For Si5Ge3 (Pm) I wanted the strain along [100] under uniaxial stress at which the volume per atom reaches 22.61 Å³, within 0.01 Å³. I searched for it with GFN1-xTB calculations in tblite 0.8.0. The settings are limited to -2.4, -1.6, -0.8 and 0 %, so any run has to use one of them.

The search began at 0 %, with a result of 22.79 Å³.

At this point the result was too high. It is known that stretching a crystal usually gives it more volume, and that told me which side to search on. The next setting was -1.6 %, with a result of 22.61 Å³. Since this lies within the tolerance, no further runs were needed. The search took two runs in total.